Searching crystals that contain gallium for a chosen volume per atom

This search goes through 11 crystals that contain gallium to find a volume per atom of 14.33 Å³, within 0.70 Å³. One candidate is calculated at a time, using rev-vdW-DF2 in VASP 6.6.1.

The table below gives the mean atomic mass of each candidate, known in advance.

```
candidate,structure,mean atomic mass (u)
Ga3B2SbN6,P3m1,36.4
GaIn3Se3S,Cm,85.4
Ga2Pb2S5,P-3m1,79.3
Ga2PI,P3m1,74.3
GaIn3Te2Se2,P3m1,103.4
Ga6Te7Se2,C2/m,98.0
Ga2TeS,R3m,74.8
GaHgSeS,R3m,95.3
Ga2In2SbN3,P3m1,66.6
Ga2NiS4,P-3m1,46.6
Ga2TeSe2,R-3m,85.0
```

For crystals that contain gallium, earlier results show that the volume per atom is mostly larger where the mean atomic mass is higher. This helps in choosing which candidate to try.

First comes Ga2PI, with a volume per atom of 30.88 Å³. That is too high, so the next candidate has a lower mean atomic mass: Ga3B2SbN6, with 36.4 u. It gives 11.68 Å³. Joining the last two results by a straight line suggests a mean atomic mass of about 41.6 u. Ga2NiS4, at 46.6 u, is the nearest remaining candidate and gives 19.44 Å³. No match was found. Judging by the results so far and the rule behind the search, the mean atomic mass of the wanted crystal should lie between 36.4 u and 46.6 u. No candidate left to try has a mean atomic mass in that interval. The closest was Ga3B2SbN6, at 11.68 Å³.